We want to find the thickness of a hydrogen-capped film with (10-11) faces at which Ge (P6_3/mmc) has a minimum direct gap of 0.31 eV, to within 0.03 eV, using LDA calculations in CP2K 2026.2. These calculations start from structures previously relaxed with PBE. Calculations are available only at the following settings: 7.8, 10.9, 14 and 17.1 Å.

The search opens with a run at 7.8 Å, which gives 0.89 eV. Starting at the limit of the range, the first run gave too high a value. The remaining settings all lie on one side of it. Of these, 10.9 Å comes next. Its run gives 0.63 eV.

Continuing in the same direction to 17.1 Å gives 0.32 eV, as the previous step had not gone far enough. The result lies within the tolerance of the target value, so no further runs are needed.

The table below lists every run described above, in the order in which it was carried out.

| thickness (Å) | minimum direct gap (eV) |
|---|---|
| 7.8 | 0.89 |
| 10.9 | 0.63 |
| 17.1 | 0.32 |